# Finding the biaxial strain in the (0001) plane at which Mg (hcp) reaches the wanted volume per atom

We want to know at which biaxial strain in the (0001) plane the volume per atom of Mg (hcp) comes to 23.239 Å³, give or take 0.070 Å³. The calculations were done with PW91 in Quantum ESPRESSO 7.5. Keep in mind that we can run it at -2, -1, 0, +1 and +2 %, and at no other setting.

Starting at +2 %, the result was 23.628 Å³. Up to now the value is too high. It is known that stretching a crystal usually gives it more volume. Following that, the search moves on to 0 %, where the result is 22.909 Å³.

The linear estimate from the two latest runs is about +0.9 %. At +1 %, the nearest setting available, the result was 23.260 Å³. That meets the target within the tolerance, so there was no need to go further. In all, the search used three runs.